### Finding the share of Si replaced by Ge at which WSi2 (I4/mmm) reaches a target density of states near the Fermi level

Target: a density of states near the Fermi level of 0.100 states/eV per atom for WSi2 (I4/mmm), with a tolerance of 0.005 states/eV per atom. We vary the share of Si replaced by Ge and calculate each case with r2SCAN+SOC in the unnamed code. Any run has to use one of 0, 12.5, 62.5, 87.5 and 100 %. Settings in between are not available.

At 12.5 % the result is 0.114 states/eV per atom. That is too high. One run does not tell us which way to go, so we try 62.5 % next and get 0.175 states/eV per atom. The linear estimate from the last two runs is about 1 %. The nearest setting we can use is 0 %: 0.101 states/eV per atom. This is close enough to 0.100 states/eV per atom, within the tolerance. The search ends after three runs.

For reference, the table collects all runs from above in the order they were carried out.

```json
[
  {"share replaced (%)": 12.5, "DOS within 0.4 eV of the Fermi level (states/eV per atom)": 0.114},
  {"share replaced (%)": 62.5, "DOS within 0.4 eV of the Fermi level (states/eV per atom)": 0.175},
  {"share replaced (%)": 0, "DOS within 0.4 eV of the Fermi level (states/eV per atom)": 0.101}
]
```